For GeC (R-3m), which strain along [1-100] under uniaxial stress brings the minimum direct gap to 1.172 eV, within 0.010 eV? Each trial is a GFN1-xTB calculation in tblite 0.8.0. The available settings are 0, +1, +2 and +3 %. There are no runs at any other setting.

First run, at 0 %: 1.331 eV. We started at one end of the settings and landed too high. So the search continues on the only side left, with +1 %, giving 1.257 eV. Draw a straight line through the last two points: it hits the target near +2.1 %. We take +2 %, the closest setting, and get 1.171 eV. That meets the target of 1.172 eV within the tolerance, which ends the search.